### Finding the pressure that gives SiSn (wurtzite) a wanted basal-plane lattice thermal conductivity at 300 K

Question: what pressure gives SiSn (wurtzite) a basal-plane lattice thermal conductivity at 300 K of 49 W/(m K), within 1 W/(m K)? Runs at several settings with PET-MAD-S 1.6+D3(BJ) in UPET answer it. The available settings are 0, 1, 2 and 4 GPa. Runs at other values are not possible.

A first calculation at 0 GPa gives 58 W/(m K). First run: extreme setting, value too high. Only the settings on one side remain, so 2 GPa comes next. Result: 49 W/(m K). This is within the tolerance, so the search stops here.